Dependence of the band gap of AlP (zinc blende) on thickness of a film with (110) faces

The question addressed here is at which thickness of a film with (110) faces the band gap of AlP (zinc blende) reaches 1.293 eV, within 0.050 eV. It is answered by LDA calculations in GPAW. The calculations were performed on structures relaxed beforehand with PBEsol. Calculations can be carried out only at 3.9, 7.7, 11.6 and 15.5 Å.

At 15.5 Å, the first calculation yields 1.119 eV.

The search began at an extreme of the available settings. The value obtained there was too low, which leaves only settings on one side. Of these, 7.7 Å is taken next and gives 1.317 eV.

The target, 1.293 eV, is thus reached within the tolerance after two runs.